Calculations with MACE-MPA-0 in MACE 0.3.16 are used to identify which of 10 crystals of two elements has a mean nearest-neighbour distance of 3.11 Å, to within 0.04 Å. They are done one candidate at a time.

For all candidates, the mean atomic mass is known in advance:

```
candidate  structure  mean atomic mass (u)
Sn3Sb2         Pn-3m                119.93
Si7C            P3m1                 26.08
GeSn            Pmma                 95.67
MnAu       CsCl type                125.95
V3B4            Immm                 28.01
BP         rock salt                 20.89
TaNb            R-3m                136.93
InGe       CsCl type                 93.72
ScCu       CsCl type                 54.25
Ti2Nb5          C2/m                 80.04
```

Earlier results for crystals of two elements show that those with a higher mean atomic mass mostly have a larger mean nearest-neighbour distance. This guides the choice of the next candidate.

For Ti2Nb5, taken first, the result is 2.82 Å. The value is below the target, which points to a higher mean atomic mass. Accordingly, Sn3Sb2 (mean atomic mass 119.93 u) is calculated and gives 3.11 Å. Since this is within the tolerance, this crystal is the one that was looked for.